## Setting the density of Co2CuBiO4 (C2/m) by variation of pressure

This entry records a search for the pressure at which Co2CuBiO4 (C2/m) has a density of 9.197 g/cm³, to within 0.040 g/cm³. All runs use r2SCAN in the unnamed plane-wave code. The accessible settings are limited to 0, 5, 10, 15 and 20 GPa, and the answer is therefore confined to these values.

At 5 GPa, the result was 8.585 g/cm³. Since the value so far is too low and pressure raises the density, the search continued with 10 GPa. This run gave 8.797 g/cm³. A straight line through the last two runs reaches the target at about 19.4 GPa. The nearest available setting, 20 GPa, gave 9.177 g/cm³. The result agrees with the target of 9.197 g/cm³ within the tolerance, so no further runs are needed. The search took three runs.